Our goal here: a volume per atom of 19.10 Å³ for Zr10Al6O (P-31m), within 0.04 Å³, by choosing the right biaxial strain in the (11-20) plane. All runs are done with PBE in VASP. The settings we are able to run are -3.6, -2.4, -1.2 and 0 %, and no others.

The first run, at 0 %, gives 19.39 Å³. The result so far is too high. Since stretching a crystal usually gives it more volume, the next run uses −2.4 %, which gives 18.81 Å³.

Fitting a straight line to the last two points gives about −1.2 %. The closest setting we can use is −1.2 %, with a result of 19.10 Å³. This value is close enough to the target, and we stop after three runs.